**A wanted density among crystals of space group Pmn2_1**

We calculate the density of 9 crystals of space group Pmn2_1 one after another, with PBEsol in GPAW 26.7.0, until one lands within 0.200 g/cm³ of 6.005 g/cm³. The mean atomic mass of each candidate, known beforehand, appears below.

```
candidate,mean atomic mass (u)
ZrNiSi2,51.5
MoSnS5,53.6
NbSiSnC,62.9
NiPdSn2,100.6
GaInS2,62.2
TiVNiGe,57.5
TaSiSnC,84.9
ZrNiGe2,73.8
TaNbO5,50.6
```

Among crystals of space group Pmn2_1, earlier results show that a higher mean atomic mass mostly goes with a higher density. This guides the choice. We start with TaSiSnC. Its density comes out as 9.179 g/cm³. That is too high, so the next candidate has a lower mean atomic mass: TiVNiGe, at 57.5 u. It gives 7.130 g/cm³. The value is too high. Next comes TaNbO5, with a lower mean atomic mass of 50.6 u, and it gives 6.071 g/cm³. The result matches the target of 6.005 g/cm³ within the tolerance. This is the crystal the search looks for.